Target for SrPtGe3 (I4mm): volume per atom of 20.11 Å³, tolerance 0.07 Å³. The setting varied is biaxial strain in the (001) plane. Calculations use r2SCAN in VASP. The available settings are -4.5, -3, -1.5 and 0 %, and no others can be run.

First run at 0 % gives 20.60 Å³. As stretching a crystal usually gives it more volume, a value that is too high calls for a step toward −3 %. That run gives 19.97 Å³. Next setting −1.5 %, between −3 % and 0 %. Result: 20.30 Å³. The target of 20.11 Å³ is bracketed by the neighbouring settings −3 % and −1.5 %, yet both results miss the tolerance. The nearer one is −3 %, giving 19.97 Å³. A straight line between them reaches 20.11 Å³ at about −2.4 %. No available setting meets the target.